Objective: find the pressure at which the mean nearest-neighbour distance of Nb5C2N3 (R-3m) reaches 2.1864 Å within 0.0008 Å. Each run is a PBEsol calculation in VASP. Runs are available only at the following settings: 0, 2, 4 and 8 GPa.

First run: setting 0 GPa, result 2.1880 Å. As pressure usually brings the atoms closer together, a value that is too high indicates on which side to continue. The next run uses 2 GPa and yields 2.1841 Å. The search ends without a setting that satisfies the tolerance. Adjacent settings 0 GPa and 2 GPa bracket the target of 2.1864 Å, but both miss it by more than the tolerance. 0 GPa comes closest, with 2.1880 Å. By linear interpolation, the target would be reached at about 0.8 GPa.